The goal is an electron affinity of 5.187 eV, within 0.070 eV, among 12 films that contain cadmium. Each candidate is calculated in turn, using PBEsol in VASP.

For each candidate, the mean nearest-neighbour distance from earlier calculations is as follows.

```
candidate           crystal structure                    film  mean nearest-neighbour distance (Å)
CdBiS2Cl(001)                    Pnma                  12.5 Å                                2.559
Cd2Pb3Te2S3(11-20)                R3m                   8.4 Å                                2.692
Zn4CdSe4S(100)                   Imm2                   6.0 Å                                2.373
ZnCdSe2(010)                       Cm                   6.2 Å                                2.454
MgCdSeS(11-20)                   P3m1                   6.3 Å                                2.454
Cd2AsI(11-20)                     R3m                   4.5 Å                                2.608
CdZnS2(11-20)                     R3m                   7.9 Å                                2.330
CdHgSeS(11-20)                      –  8 Å, Se at the surface                                2.528
CdO(110)                  zinc blende                  10.7 Å                                2.150
Cd5TeSe2S2(100)                 I-4m2                   6.5 Å                                2.563
SrCd2SbP(11-20)                  P3m1                   4.5 Å                                2.721
Na2CdCl4(010)                    Pbam                  17.7 Å                                2.641
```

Guiding the search is a trend seen earlier in films that contain cadmium, whose members with a larger mean nearest-neighbour distance mostly show a smaller electron affinity.

A first run on Zn4CdSe4S(100) yields 3.833 eV. Since the result falls short, the next pick has a smaller mean nearest-neighbour distance: CdO(110) at 2.150 Å, yielding 5.378 eV. Above target, so we choose a larger mean nearest-neighbour distance. CdZnS2(11-20) (2.330 Å) gives 4.053 eV. A mean nearest-neighbour distance between 2.150 Å and 2.330 Å is what the results so far and the search rule ask for. None of the untried candidates has one, so the search closes without a hit. The nearest value was 5.378 eV, for CdO(110).